Task: among 14 crystals that contain vanadium, find one whose mean nearest-neighbour distance is 1.75 Å, within 0.03 Å. Candidates are computed one after another. We use PET-OMAD-S in UPET 0.3.1.

Below, each candidate appears with its known mean atomic mass.

\begin{tabular}{lrr}
\hline
candidate & structure & mean atomic mass (u) \\
\hline
TaNb3V2N6 & P-62m & 53.80 \\
Ta3VW2N6 & Pmm2 & 87.13 \\
NbVMo2O8 & P2/m & 38.65 \\
MgV2O6 & C2/m & 24.69 \\
V2Mo & cubic Laves & 65.94 \\
ScVNO & R3m & 31.48 \\
TiVWSi6 & P2 & 50.13 \\
HfV3N4 & Pm-3m & 48.42 \\
Ta3V & Fm-3m & 148.45 \\
VMoC2 & P-3m1 & 42.73 \\
Ta2Nb2VMoN6 & P-6 & 64.89 \\
VAlC2 & P3m1 & 25.49 \\
YVAl6 & Cmmm & 37.72 \\
TaVSe5 & P-1 & 89.54 \\
\hline
\end{tabular}

For crystals that contain vanadium, mean atomic masses and mean nearest-neighbour distances mostly rise together in earlier results. So a higher mean atomic mass points to a larger mean nearest-neighbour distance. The choice follows this rule.

We start with V2Mo. The result is 2.59 Å. The value is too high. We choose VAlC2, whose mean atomic mass is lower, at 25.49 u. It returns 1.97 Å. This is too high. So a crystal with a lower mean atomic mass comes next. That is MgV2O6, with a mean atomic mass of 24.69 u. It gives 1.73 Å. The result meets 1.75 Å. So this crystal is the answer.